## Finding the share of Mg replaced by Ag at which LaMg3 (Fm-3m) reaches a target lattice parameter a

The goal is a lattice parameter a of 7.122 Å for LaMg3 (Fm-3m), within 0.010 Å, by adjusting the share of Mg replaced by Ag. The runs below were done with PBEsol in SIESTA 5.4.2. Only the following settings can be run: 0, 33.3, 66.7 and 100 %.

A first run at 0 % comes out at 7.426 Å. The first run used a setting at one end of the range, and its value came out too high. That leaves only the settings on one side, so the next run uses 33.3 %. It gives 7.160 Å. The direction was right, but the step was too short. At 66.7 % the result is 7.124 Å. That falls within the tolerance around the target, which ends the search.